## Locating a target uniaxial stress for WC (WC type) by scanning the strain along [0001] under uniaxial stress

This work finds, by r2SCAN calculations with the unnamed code, the strain along [0001] under uniaxial stress for which the uniaxial stress of WC (WC type) equals 20.70 GPa to within 2.00 GPa. Within this study, simulations are restricted to -2.4, -1.2, +1.2 and +2.4 %.

The first run, at −2.4 %, gives −23.61 GPa. Because more stretching needs more tensile stress, a result that is too low points to +1.2 % as the next setting. This run gives 10.91 GPa. A straight line through the last two runs reaches the target near +2.2 %. The nearest available setting, +2.4 %, gives 21.11 GPa. Since this matches the target of 20.70 GPa within the tolerance, no further runs are needed.